Calculations with r2SCAN0 in VASP, made for one candidate at a time, are to find which of 11 crystals that contain indium has a band gap of 3.055 eV, within 0.080 eV. The crystal structures had been relaxed beforehand with PBE.

The following table gives the known mean atomic mass of every candidate.

| candidate | mean atomic mass (u) |
|---|---|
| Sc2AlInN4 (Pmmm) | 36.0 |
| GaInN2 (P3m1) | 53.1 |
| Sc2GaInN4 (Cmmm) | 41.3 |
| Sc2AlInN4 (Cmmm) | 36.0 |
| YScAlInN4 (P2/m) | 41.5 |
| InAlN2 (P-6m2) | 42.5 |
| ScGa2InO6 (R3) | 39.5 |
| InP (wurtzite) | 72.9 |
| GaInAs2 (R3m) | 83.6 |
| AlGaIn2As4 (Pmm2) | 78.3 |
| GaIn2P3 (I-4m2) | 65.4 |

Earlier results for crystals that contain indium show that those with a higher mean atomic mass mostly have a smaller band gap. This relation guides the choice among the candidates.

The first candidate is InAlN2, whose band gap comes out as 2.709 eV. The value falls short of the target, so the search moves to a lower mean atomic mass, taking Sc2AlInN4 (Pmmm) (36.0 u). Its result is 3.030 eV. This crystal is therefore the one sought, and the search ends.